Which of 11 crystals of two elements has a maximum zone-centre phonon frequency without LO shift of 318.24 cm⁻¹, within 10.00 cm⁻¹? I calculate the maximum zone-centre phonon frequency without LO shift candidate by candidate with MACE-MPA-0 in MACE.

For every candidate I already have the mean atomic mass:

| candidate | structure | mean atomic mass (u) |
|---|---|---|
| Al4Cu | Ccce | 34 |
| LaGe3 | Cu3Au type | 89 |
| Ge11C | P3m1 | 68 |
| Al4Ge | R-3m | 36 |
| Fe7Ni2 | P-31m | 56 |
| ScN | zinc blende | 29 |
| AlPt | CsCl type | 111 |
| Ta2S5 | Pmm2 | 75 |
| Si5Sn3 | R3m | 62 |
| V3Pt | Pm-3n | 87 |
| TaW | Cmmm | 182 |

Among crystals of two elements, a higher mean atomic mass has mostly gone with a lower maximum zone-centre phonon frequency without LO shift in earlier results. I let this guide my choice.

The first candidate is LaGe3, which gives 171.00 cm⁻¹.

The value is below the target. I move to Al4Cu, whose mean atomic mass is lower (34 u), and obtain 313.59 cm⁻¹.

This crystal is the one I was looking for, so the search ends here.